This section describes a search for the biaxial strain in the (11-20) plane at which the calculated mean nearest-neighbour distance of ZrB2 (P6/mmm) equals 2.0540 Å within 0.0030 Å. All runs used PBE as implemented in CP2K. Runs are available at -2.4, -1.6, -0.8 and 0 % and at no other settings.

The first run, at 0 %, gives 2.0734 Å. The value obtained so far is too high. Since stretching a crystal usually moves its atoms apart, the next run was made at −1.6 %, which gives 2.0385 Å.

The last two values, joined by a straight line, point to about −0.89 %. Since −0.8 % is the closest available setting, it was used next and gives 2.0559 Å. With the target of 2.0540 Å now matched within the tolerance, the search ends after three runs.